For Ti3NbCo12 (Cmmm), the task is to tune the pressure until the lattice parameter c is 4.9907 Å to within 0.0030 Å. The calculations were done with PET-OMAD-S in UPET. Runs are limited to 0, 2.5, 5 and 10 GPa, and no other settings are available.

At 0 GPa, the first calculation comes out at 5.0086 Å.

The current value is too high, and pressure usually shortens the lattice parameters. That makes 5 GPa the sensible next step. It gave 4.9775 Å.

The linear estimate from the last two runs is about 2.9 GPa. I used the nearest available setting, 2.5 GPa, and got 4.9926 Å.

Good enough, as it's inside the tolerance, and the search ends there.